**Finding a target formation energy among crystals that contain germanium**

We search 10 crystals that contain germanium for a formation energy of -1.835 eV/atom, within 0.090 eV/atom. Each candidate is calculated in turn with r2SCAN in VASP 6.6.1.

The table below gives the mean nearest-neighbour distance of every candidate. These values come from earlier calculations.

| candidate | structure | mean nearest-neighbour distance (Å) |
|---|---|---|
| Si3Ge2SnC2 | Amm2 | 2.0744 |
| HfTi3Si4Ge4 | C2 | 2.5737 |
| GeSb2O6 | P-31m | 2.0392 |
| CaZnGeSb2 | P-6m2 | 2.7938 |
| Pd2Ge | P6_3/mmc | 2.5905 |
| HfGeO4 | P4/nbm | 1.8535 |
| Cd4Si3GeAs4P4 | P1 | 2.3643 |
| ZrTiGe2O6 | P4mm | 1.9774 |
| GeSnSe2 | R-3m | 2.8759 |
| Ge2SnTe3 | P4/mmm | 3.0094 |

Earlier results for crystals that contain germanium show that those with a larger mean nearest-neighbour distance mostly have a higher formation energy. This guides the choice of candidate. CaZnGeSb2 is calculated first. It gives -0.305 eV/atom. Too high. The next candidate should have a smaller mean nearest-neighbour distance. GeSb2O6, at 2.0392 Å, gives -1.423 eV/atom. This is too high. So a crystal with a smaller mean nearest-neighbour distance is next: HfGeO4, with a mean nearest-neighbour distance of 1.8535 Å. It gives -2.856 eV/atom. A straight line through the last two results puts the target at a mean nearest-neighbour distance of about 1.9858 Å. Of the crystals left, ZrTiGe2O6 comes nearest, with 1.9774 Å. It gives -2.384 eV/atom. The search aimed at -1.835 eV/atom. From the results and the guiding rule, the mean nearest-neighbour distance of the wanted crystal should fall between 1.9774 Å and 2.0392 Å. No untried candidate lies there. The value for GeSb2O6, -1.423 eV/atom, came closest. The search therefore ended without a result.